Calculations with r2SCAN in the unnamed plane-wave code are used to identify the strain along [100] under uniaxial stress that brings the density of MgVO2 (C2/m) to 4.681 g/cm³, within 0.004 g/cm³. Only the settings -1, 0, +1 and +2 % are accessible to calculation.

The search begins at 0 %, where the result is 4.654 g/cm³. It is known that stretching a crystal usually lowers its density. As the value at this stage is too low, the search proceeds to -1 %, which gives 4.681 g/cm³. This value lies within the tolerance, and the search concludes.